This section describes a search among 13 point defects in crystals that contain aluminium for a maximum gap near the Fermi level of 1.536 eV, with a tolerance of 0.100 eV. Calculations are performed with r2SCAN in the unnamed code, one candidate at a time.

Below, each candidate is listed with its distance to the site's neighbours from earlier calculations.

```
candidate,crystal structure,defect,mean distance to neighbours (Å)
Al2GaInN4,Cm,"Ge-doped, cell of 32 atoms",1.9111
ScAlIn2N4,P-42m,"Si-doped, cell of 32 atoms",1.7839
Al2GaInSbAs3,P1,16.7% Ge,2.4707
GaAl3As4,Amm2,"Sn-doped, cell of 64 atoms",2.6179
AlGaIn2O6,P-6m2,"Zr-doped, cell of 30 atoms",2.1484
Al4Bi2O9,Pbam,"Zn-doped, cell of 30 atoms",2.0436
Zn3Al2SnO8,Cm,"Ga-doped, cell of 28 atoms",1.9283
GaAlAs2,Pmn2_1,"Ge-doped, cell of 32 atoms",2.4349
AlGa2N3,Imm2,"Ti-doped, cell of 30 atoms",2.0033
ScAlO3,R3c,25% Pb,2.3246
Al5In2As4P3,R3m,"S-doped, cell of 42 atoms",2.5255
Al2Ga3InN6,P-4m2,"Sc-doped, cell of 48 atoms",2.0692
AlGaBAs3,P3m1,"Zn-doped, cell of 54 atoms",2.3845
```

Earlier results for point defects in crystals that contain aluminium show that those with a larger distance to the site's neighbours mostly have a smaller maximum gap near the Fermi level. This is used to guide the choice of candidates.

A first calculation is made for S-doped Al5In2As4P3, yielding 1.392 eV. The last result falls short of the target. A candidate with a smaller distance to the site's neighbours is therefore calculated: Al2GaInSbAs3 with 16.7% Ge (2.4707 Å), which yields 0.704 eV. The result for Al2GaInSbAs3 with 16.7% Ge moved away from the target, contrary to the rule of thumb, which shows that the distance to the site's neighbours is not the only factor. The search is continued. A smaller distance to the site's neighbours is sought in the next candidate because the last result lies below the target. This leads to Zr-doped AlGaIn2O6, with 2.1484 Å, which gives 2.711 eV. From the last two results, a linear estimate points to a distance to the site's neighbours of roughly 2.3371 Å. Among those left, ScAlO3 with 25% Pb is closest with 2.3246 Å. It returns 2.536 eV. This result is above the target, so a crystal with a larger distance to the site's neighbours is taken next: Ge-doped GaAlAs2, whose distance to the site's neighbours is 2.4349 Å. It gives 1.530 eV. This is within the tolerance around the target of 1.536 eV, so this crystal is the one sought. The search is ended after five runs.